## Searching among crystals that contain aluminium for a given band gap

Which of 11 crystals that contain aluminium has a band gap of 1.527 eV, within 0.100 eV? The band gap is calculated with LDA in VASP, one candidate at a time. All crystal structures had been relaxed with r2SCAN before these calculations. The candidates and their known mean atomic mass:

| candidate | mean atomic mass (u) |
|---|---|
| NbAl6W (Cmmm) | 54.8 |
| TiAl2Ru3 (P4/mmm) | 67.5 |
| AlPt2 (P6_3/mmc) | 139.0 |
| Zn3Al2SnO8 (Cm) | 35.5 |
| Al4CuRu (I422) | 45.4 |
| Al2Ga3Sb4As (Imm2) | 82.5 |
| Sc2AlGaN4 (I-4) | 30.3 |
| TiTaAl2C4 (C2/m) | 41.4 |
| Al2GaIn2P5 (R3m) | 50.8 |
| AlCu6Sn (P-6m2) | 65.9 |
| Al11InO17 (P6_3/mmc) | 23.6 |

Earlier results for crystals that contain aluminium show that those with a higher mean atomic mass mostly have a smaller band gap. This guides the choice of candidates.

Al4CuRu comes first and gives 0.000 eV.

Too low, so next comes a crystal with a lower mean atomic mass: Al11InO17, at 23.6 u. It gives 3.754 eV.

A straight line through the last two results gives a target mean atomic mass of about 36.5 u. Zn3Al2SnO8, at 35.5 u, is the closest one left and yields 1.754 eV.

Linear estimate: mean atomic mass ≈ 36.9 u. Closest remaining candidate: TiTaAl2C4, at 41.4 u. Result: 0.000 eV.

No crystal was found. Judging by the results and the search rule, the mean atomic mass should lie between 35.5 u and 41.4 u, yet every remaining candidate falls outside this interval. Closest was Zn3Al2SnO8, with 1.754 eV.